Which of 12 crystals that contain gallium has a formation energy of -0.50 eV/atom, within 0.09 eV/atom? The formation energy is calculated for one candidate at a time with SevenNet-0 in SevenNet. The table below gives the known mean atomic mass for every candidate.

```
candidate    structure  mean atomic mass (u)
Zn2Al3GaO8          Cm                 29.24
AlGaIn2N4           Pm                 47.80
Al2GaAs3         I-4m2                 58.08
Al3GaSb2As2         Pm                 68.00
Ga2O3             C2/m                 37.49
YAl2GaO6            Pm                 30.86
Sc2GaInO6        P-3m1                 37.04
Cs2GaAgF6        Fm-3m                 55.74
LiGaS2             R3m                 35.20
ScGa2InO6         P3m1                 39.52
LaGaIn           P-6m2                107.82
Ga7As2P5           R3m                 56.63
```

Earlier results for crystals that contain gallium show that those with a higher mean atomic mass mostly also have a higher formation energy. This relation guides the choice of the next candidate.

1. The first candidate is YAl2GaO6, with a formation energy of -2.74 eV/atom.
2. Since the value falls short of the target, the next candidate has a higher mean atomic mass. This is Al3GaSb2As2 (68.00 u), which yields -0.30 eV/atom.
3. Drawing a straight line through the last two points gives a mean atomic mass of approximately 64.96 u. Among the candidates not yet calculated, Al2GaAs3 (58.08 u) is nearest, and it gives -0.45 eV/atom.

This crystal therefore meets the requirement, and the search concludes after three runs.